The task is to find the pressure at which ZnAu2SiS4 (I-42m) has a lattice parameter a of 5.15 Å, to within 0.01 Å. Calculations with PET-OMAD-S, performed in UPET 0.3.1, provide the answer. Runs are available at 0, 2, 4 and 6 GPa and at no other settings.

We begin at 2 GPa and obtain 5.25 Å. The value obtained so far is too high. Since pressure usually shortens the lattice parameters, the next run uses 6 GPa, which gives 5.15 Å. With this value the target of 5.15 Å is met within the tolerance, and the search is finished.